## Searching among crystals that contain tellurium for a given minimum direct gap

Which of 12 crystals that contain tellurium has a minimum direct gap of 0.769 eV, within 0.050 eV? The minimum direct gap is calculated for one candidate at a time with TPSS in VASP 6.6.1. All structures used here had previously been relaxed with r2SCAN. Below, each candidate is listed with its mean atomic mass, which is known beforehand.

| candidate | mean atomic mass (u) |
|---|---|
| SnPb2Te2Se (P-3m1) | 144.5 |
| SnPbTeSe (R3m) | 133.1 |
| Zn3TeSeS (Imm2) | 72.5 |
| Cd6Te4SeS (P3) | 108.0 |
| Mg6Te4SeS (P3) | 63.9 |
| MgCd2HgTe4 (Cm) | 120.0 |
| Zn5Te4Se (Imm2) | 91.6 |
| Cd2TeSe (P3m1) | 107.8 |
| Mg3Te2Se (C222) | 67.8 |
| Ge4SnTe2S3 (R3m) | 76.1 |
| Cd5Te4Se (I-4m2) | 115.1 |
| TeO3 (R-3c) | 43.9 |

Earlier results for crystals that contain tellurium show that those with a higher mean atomic mass mostly have a smaller minimum direct gap. This guides the choice of the next candidate. First, Zn5Te4Se is calculated. Its minimum direct gap is 1.236 eV. Since the value is too high, the search turns to a higher mean atomic mass, choosing MgCd2HgTe4 (120.0 u). It gives 0.781 eV. This is the crystal the search was looking for, found after two runs.